Finding the share of Ta replaced by Zr that gives TaC (rock salt) a specified density

At which share of Ta replaced by Zr does the density of TaC (rock salt) come to 11.3 g/cm³, within 0.4 g/cm³? Calculations with PBEsol, carried out in GPAW 26.7.0, are used to answer this. Runs are possible at 0, 25, 50, 75 and 100 %, and at no intermediate or other setting.

The initial calculation at 25 % yields 12.5 g/cm³.

As the value exceeds the target and one point gives no direction, a second calculation is carried out at 50 %. It yields 10.5 g/cm³. Since 25 % and 50 % are adjacent settings whose results enclose the target of 11.3 g/cm³, and neither lies within the tolerance, no suitable setting exists. The best available is 50 %, giving 10.5 g/cm³. A linear estimate between the two results puts the target at about 40 %.